We want the volume per atom of In3Te2S (I4/mmm) to be 26.9 Å³, give or take 0.2 Å³. The setting we change is the pressure. Each run is a MACE-MPA-0 calculation in MACE 0.3.16. Only a fixed set of settings can be run: 0, 1.5, 3 and 6 GPa.

Our first setting is 0 GPa. It gives 29.0 Å³. With the value too high, we look to what we know: pressure lowers the volume per atom. This points to 1.5 GPa, which gives 27.9 Å³. Draw a straight line through the last two results. It hits the target near 2.9 GPa. We run at 3 GPa, the closest setting we have, and get 27.0 Å³. This is close enough to the target of 26.9 Å³, and we stop after three runs.